The question is at which pressure the density of Al4SbPS3 (P-6m2) reaches 3.363 g/cm³, within 0.010 g/cm³. Calculations with r2SCAN+D4 in the unnamed plane-wave code provide the answer. Calculations are available only at 0, 2, 4 and 8 GPa, so the search is confined to these settings.

The value obtained at 2 GPa, the starting point, is 3.297 g/cm³. It is known that pressure raises the density. As the result so far was too low, the search continued with 8 GPa, yielding 3.500 g/cm³.

Drawing a straight line through the last two points suggests a setting of about 4.0 GPa. The calculation at 4 GPa, the nearest possible value, gives 3.369 g/cm³. This is close enough to the target of 3.363 g/cm³, and the search ended after three runs.